At what biaxial strain in its plane does the film height of W2SeS3 (single layer) come to 3.21 Å, within 0.01 Å? This is settled by calculations with GFN1-xTB in tblite 0.8.0. Calculations are available only at 0, +1, +2 and +4 %.

Starting at 0 %, the result is 3.25 Å. The value from the first run, made at an extreme setting, exceeds the target. With the search thus confined to one side, +1 % follows and gives 3.23 Å. A linear estimate from the last two runs puts the target near +2.0 %. The closest setting available is +2 %, which gives 3.21 Å. This lies within the tolerance, and the search ends after three runs.

The table below summarizes every run, arranged in the sequence in which it was performed.

```json
[
  {"strain (%)": 0, "height (Å)": 3.25},
  {"strain (%)": 1, "height (Å)": 3.23},
  {"strain (%)": 2, "height (Å)": 3.21}
]
```